Selection of crystals that contain silicon with a given minimum direct gap

This section looks for a minimum direct gap of 0.50 eV, to within 0.10 eV, among 12 crystals that contain silicon. The minimum direct gap of each candidate is computed separately with PBE in GPAW. The structures used here had been relaxed with PBEsol in a previous step. The table below gives the known mean atomic mass of every candidate.

```
candidate  structure  mean atomic mass (u)
Zr3SiO8         Cmmm                  35.8
Si3GeO8          P-4                  23.7
Si14GeSn       P-42m                  36.5
Cs2SiP2         Ibam                  71.2
Cd2SiGeN4       P2_1                  47.7
Hf2SiSnO8       Imm2                  52.6
Ru2Si3         P-4c2                  57.3
Ti2SiSnO8       Pmmm                  30.9
ZnCu2SiS4        I-4                  43.6
Si5GeN8          I-4                  23.2
SiGe5N8          I-4                  35.9
SiGeSn2N4     Pmc2_1                  49.3
```

Earlier results for crystals that contain silicon show that those with a higher mean atomic mass mostly have a smaller minimum direct gap. This trend guides the choice of candidates.

1. For the first candidate, Si3GeO8, the minimum direct gap comes out as 5.23 eV.
2. The value is too high, so we turn to Ru2Si3, whose mean atomic mass is higher at 57.3 u. Its result is 0.37 eV.
3. A linear estimate from the last two results places the target near a mean atomic mass of 56.4 u. The closest remaining candidate is Hf2SiSnO8, at 52.6 u, with 2.62 eV.

For the target of 0.50 eV, the computed values and the search rule place the required mean atomic mass between 52.6 u and 57.3 u. No remaining candidate has mean atomic mass in this range, so the search was stopped after three runs. The nearest value obtained was 0.37 eV, for Ru2Si3.